Finding the share of Zn replaced by Mg at which ZnS (zinc blende) reaches a target band gap

We sought the share of Zn replaced by Mg at which the band gap of ZnS (zinc blende) reaches 2.169 eV, within 0.040 eV, using PBEsol calculations in GPAW. Within this study, runs can be made at 0, 25, 50, 75 and 100 % and at no other setting.

At 0 %, the initial calculation yields 2.079 eV. 25 % was tried next, because the first run, made at the end of the range of settings, gave a value that was too low and left candidates on one side only. It gave 2.289 eV. Linear interpolation between the results for the adjacent settings 0 % and 25 % reaches the target of 2.169 eV at about 11 %, but no available setting lies there. Both results fall outside the tolerance, and the closer one, 2.079 eV, belongs to 0 %.